## Determination of the strain along [111] under uniaxial stress at which AlNi (CsCl type) attains a specified Fermi velocity

Calculations with PW91 in GPAW 26.7.0 are carried out at several values of the strain along [111] under uniaxial stress until the Fermi velocity of AlNi (CsCl type) lies within 0.01 ×10⁵ m/s of 7.05 ×10⁵ m/s. Calculations are available at the following settings only: -2, -1, 0, +1 and +2 %.

The search begins at 0 %, which gives 6.98 ×10⁵ m/s. Since the result is too low and its trend with the setting is not yet known, a further run follows at −1 %, with 7.01 ×10⁵ m/s. A linear estimate from the last two results places the target near −2.3 %. The closest setting that can be used is −2 %, which yields 7.05 ×10⁵ m/s. That result lies within the tolerance, and the search is complete.